The task is to find, among 10 crystals of space group P3m1 that contain selenium, a crystal whose density is 10.09 g/cm³, with a tolerance of 0.10 g/cm³. Each candidate is calculated in turn using PBE+D3(BJ) in GPAW 26.7.0. The mean atomic mass of each candidate is known already. The values are these:

| candidate | mean atomic mass (u) |
|---|---|
| PtSn2SeS5 | 74.6 |
| Al4TeSe2S | 53.2 |
| PtSnTe2SeS | 113.3 |
| Mo4Te2SeS5 | 73.2 |
| Hf2TeSeS2 | 104.6 |
| Re2Te3Se | 139.0 |
| NbWMo2Se8 | 91.7 |
| GeSn4Se5S5 | 73.5 |
| AlGa3Se4 | 69.0 |
| NbSn2Se3S3 | 73.7 |

Earlier results for crystals of space group P3m1 that contain selenium show that those with a higher mean atomic mass mostly have a higher density. This guides the choice of the next candidate.

First, Mo4Te2SeS5 is calculated, giving 6.39 g/cm³. That is too low, so the next candidate is a crystal with a higher mean atomic mass: PtSnTe2SeS, whose mean atomic mass is 113.3 u. It gives 7.97 g/cm³. Since the value falls short of the target, the next candidate should have a higher mean atomic mass. This is Re2Te3Se, at 139.0 u, which yields 10.02 g/cm³. The result fits the target, so this is the crystal in question. In all, three runs were made.